## AlGaInN3 (P3m1): locating a target mean nearest-neighbour distance as a function of thickness of a film with (11-20) faces

The thickness of a film with (11-20) faces required for the mean nearest-neighbour distance of AlGaInN3 (P3m1) to reach 1.8835 Å, within a tolerance of 0.0010 Å, is located by a series of PET-OMAD-S+D3(BJ) runs in UPET 0.3.1. Runs could be performed at 4.9, 6.5, 8.1 and 9.8 Å only.

The search is started at 9.8 Å, where 1.9083 Å is obtained. The value from the first run at an extreme setting was found to be too high, which left settings on one side only. 8.1 Å was taken next and gave 1.9053 Å. Proceeding further in the same direction, a calculation at 6.5 Å is performed and gives 1.8897 Å. The last step went in the right direction but not far enough, so 4.9 Å is tried next, giving 1.8834 Å. This result is within the tolerance, so the search was concluded.